The aim is to find the biaxial strain in the (0001) plane at which CrFeO3 (R-3) has an in-plane stress of -3.2 GPa, to within 0.7 GPa. The runs use PBE in the unnamed plane-wave code. The settings available for the runs are -2, -1, +1 and +2 %, and no others.

We start at -2 % and get -6.7 GPa. The value so far is too low. Since more stretching needs more tensile stress, we move to +1 %, which gives 3.3 GPa.

A straight line through the last two runs reaches the target at about -0.9 %. The nearest available setting is -1 %, which gives -3.4 GPa. The value lies within the tolerance of the target, so no further runs are needed.